Which biaxial strain in the (001) plane gives Au (fcc) a density of 19.06 g/cm³, within 0.01 g/cm³? Runs with PBEsol in GPAW 26.7.0 are carried out until this is settled. Calculations can be carried out only at the following settings: -2.25, -1.5, -0.75 and 0 %.

Starting at -1.5 %, the value comes out as 19.00 g/cm³. It is known that stretching a crystal usually lowers its density. With the present value too low, the search therefore continues with -2.25 %, and the result is 19.05 g/cm³. This agrees with the target of 19.06 g/cm³ within the tolerance, which concludes the search after two runs.